At which share of In replaced by Ga does the mean nearest-neighbour distance of InS (single layer) come to 2.3615 Å, within 0.0060 Å? Runs with PBEsol in VASP 6.6.1 were made to find out. Runs were possible only at the following settings: 0, 25, 50 and 75 %.

The run at 25 % came first and gave 2.4411 Å. Too high so far. One run alone could not show the direction, and a second was made at 50 %, with 2.3643 Å. That met the target of 2.3615 Å within the tolerance, so the search stopped.